Goal: a surface energy of 2.477 J/m², within 0.030 J/m², among 8 films that contain palladium. One candidate per run, calculated with LDA in the unnamed code. Each candidate's mean nearest-neighbour distance, as obtained in earlier calculations, is given here.

| candidate | crystal structure | film | mean nearest-neighbour distance (Å) |
|---|---|---|---|
| Co2Ni2Pd(110) | I4mm | 7.1 Å | 2.3643 |
| LaPd2As2(100) | I4/mmm | 10.6 Å | 2.5822 |
| PdPtSi2(010) | Pmc2_1 | 11.9 Å | 2.3777 |
| Co3Pd2PtO6(100) | C2/m | 6.3 Å | 1.8054 |
| ThPd2Si2(100) | I4/mmm | 6.3 Å | 2.5181 |
| Pd2Si(10-10) | P-62m | 11.1 Å | 2.3883 |
| NiPdSi2(010) | P2_1/m | 10.1 Å | 2.2697 |
| NiPdGe2(010) | Pmc2_1 | 5.9 Å | 2.3840 |

For films that contain palladium, the surface energy is mostly lower where the mean nearest-neighbour distance is larger, according to earlier results. The next candidate is chosen on this basis.

1. Starting with LaPd2As2(100), the result is 1.291 J/m².
2. Too low. A candidate with a smaller mean nearest-neighbour distance is next, Co3Pd2PtO6(100) (1.8054 Å), which gives 2.498 J/m².

This crystal is the match, found after two runs.